The density of LuSc2N3 (Immm) depends on the strain along [001] under uniaxial stress, and MACE-MPA-0 runs in MACE 0.3.16 are used to find where it reaches 6.91 g/cm³, within 0.01 g/cm³. The workflow accepts 0, +0.8, +1.6 and +2.4 % as settings and no others.

Starting at 0 %, the run returns 6.97 g/cm³. The current value is too high. Since stretching a crystal usually lowers its density, the next run uses +0.8 %, which gives 6.94 g/cm³. The last two runs define a straight line that meets the target at about +1.60 %. The nearest possible setting, +1.6 %, yields 6.90 g/cm³. This value is close enough to the target, and the search stops here.

The table below lists all runs described above, in the order in which they were made.

| strain (%) | density (g/cm³) |
|---|---|
| 0 | 6.97 |
| 0.8 | 6.94 |
| 1.6 | 6.90 |